### Target minimum direct gap: a search across crystals of space group P-6m2

Among 8 crystals of space group P-6m2, I searched for one whose minimum direct gap equals 1.462 eV to within 0.050 eV, using optB86b-vdW calculations in VASP, one candidate at a time. I took the geometries from a prior relaxation with PBE+D3(BJ).

The table below gives the known mean atomic mass for every candidate.

| candidate | mean atomic mass (u) |
|---|---|
| W3MoS8 | 75.33 |
| WSeS | 98.29 |
| WMoSe4 | 99.28 |
| InSe | 96.90 |
| WMoS4 | 68.01 |
| GaSe | 74.35 |
| InTe | 121.21 |
| MoSeS | 68.99 |

To choose among the candidates, I relied on earlier results for crystals of space group P-6m2: in these, the minimum direct gap is mostly smaller where the mean atomic mass is higher.

For the first candidate, GaSe, the calculation gives 0.696 eV. To raise the result, I turned to WMoS4, which has a lower mean atomic mass of 68.01 u. Its result is 1.556 eV. Drawing a straight line through the two most recent results gives a mean atomic mass of roughly 68.70 u. I therefore calculated MoSeS (68.99 u), the nearest candidate left, and obtained 1.442 eV. The search therefore ends here, with this crystal as the one sought.